Target: a c-axis thermal expansion coefficient at 300 K of 13 ×10⁻⁶/K, within 1 ×10⁻⁶/K, among 10 crystals that contain fluorine. Each candidate is calculated in turn using PET-OMAD-S in UPET 0.3.1.

Earlier calculations supply the shear modulus for the candidates, tabulated here.

| candidate | structure | shear modulus (GPa) |
|---|---|---|
| SrClF | P4/nmm | 26 |
| NaHF2 | R-3m | 11 |
| KHF2 | I4/mcm | 14 |
| AlF3 | R-3c | 58 |
| PbClF | P4/nmm | 20 |
| Ag2F | CdI2 type | 26 |
| LiHF2 | R-3m | 22 |
| AlGaF6 | R-3 | 51 |
| BeF2 | P3_121 | 22 |
| GaInF6 | R-3 | 28 |

For crystals that contain fluorine, earlier data link a higher shear modulus to a smaller c-axis thermal expansion coefficient at 300 K in most cases, and this steers the selection.

A first calculation, for GaInF6, gives -3 ×10⁻⁶/K. The result falls short, so a lower shear modulus is tried: KHF2, at 14 GPa, gives 44 ×10⁻⁶/K. The last result is too high, so a crystal with a higher shear modulus comes next: SrClF, at 26 GPa. It gives -3 ×10⁻⁶/K. Below target. Next is LiHF2, whose shear modulus is lower, at 22 GPa. It returns 13 ×10⁻⁶/K. The result is close enough to the target, and the search among crystals stops here.